We have 13 crystals of space group C222 and want one whose formation energy is -1.832 eV/atom, give or take 0.100 eV/atom. The formation energy is calculated with VASP 6.6.1 at the PBE level, one crystal at a time.

Earlier calculations provide the following values of the volume per atom for the candidates.

```
candidate   volume per atom (Å³)
TiV2WGe8                  15.438
ZrTi2TaSi8                14.942
Nb2WGe6                   16.111
ZrHfNb2O8                 13.857
Hf2GeO6                   22.183
AuHgSn8                   27.299
Ta2NbGe6                  16.423
In8AuPd                   25.345
Ta2NbSi6                  14.680
Nb2MnSi6                  13.794
GaIn2Sb3                  34.273
YNb2V4Sn6                 19.717
MgZn2O3                   12.309
```

Among crystals of space group C222, a larger volume per atom has mostly gone with a higher formation energy in earlier results, and this helps us decide what to try next.

First, Nb2MnSi6: the calculation gives -0.428 eV/atom.

We are above the target, so we go to MgZn2O3, whose volume per atom is smaller at 12.309 Å³. This gives -1.840 eV/atom.

This is close enough, so this crystal is our answer after two runs.